Biaxial strain in the (100) plane needed for a given volume per atom in VWC2 (Pmm2)

Calculations with vdW-DF-C09, run in SIESTA 5.4.2, were used to find the biaxial strain in the (100) plane that brings the volume per atom of VWC2 (Pmm2) to 9.682 Å³, allowing a deviation of 0.020 Å³. For this question the available runs cover -2.25, -1.5, -0.75 and 0 % only.

Starting at 0 %, the calculation gives 9.793 Å³.

The value so far is too high, and since stretching a crystal usually gives it more volume, the next setting to try is -1.5 %, which gives 9.564 Å³.

By a linear estimate from the last two runs, the target should lie near -0.73 %. Using the closest available setting, -0.75 %, gives 9.678 Å³.

This result lies within the tolerance, and the search ends.